Let's find which of 8 crystals that contain indium reaches a density of states near the Fermi level of 0.263 states/eV per atom, within 0.009 states/eV per atom. The density of states near the Fermi level of each candidate comes from r2SCAN+D3(BJ) in GPAW, one at a time. We took the structures as relaxed with PBE and then ran the calculations on them.

The table gives the mean atomic mass for each candidate, which we have already.

```
candidate  structure  mean atomic mass (u)
InBi          P4/nmm                161.90
SrGa2In2        Imm2                 91.34
GaInSbAs3       P3m1                 88.51
GaInAsN         Pmm2                 68.37
GaInBAs3        P3m1                 70.02
InHg            R-3m                157.70
KIn4          I4/mmm                 99.68
InCuSe2          R3m                 84.08
```

Earlier results for crystals that contain indium show that those with a higher mean atomic mass mostly have a higher density of states near the Fermi level. That gives us a way to choose the next candidate.

Let's begin with GaInAsN. Its density of states near the Fermi level is 0.212 states/eV per atom.

Since that's too low, we look for a higher mean atomic mass. For GaInSbAs3 the mean atomic mass is 88.51 u, and the result is 0.147 states/eV per atom.

Against what the rule of thumb suggests, GaInSbAs3 takes us further from the target, which shows the mean atomic mass isn't the whole story. We're under the target, so the next candidate should have a higher mean atomic mass. KIn4 has 99.68 u, and it comes out at 0.336 states/eV per atom.

Fitting a straight line through the last two results gives a mean atomic mass near 95.37 u. We pick SrGa2In2, at 91.34 u, the nearest one left, and get 0.272 states/eV per atom.

So this crystal is the match, and the search ends after four runs.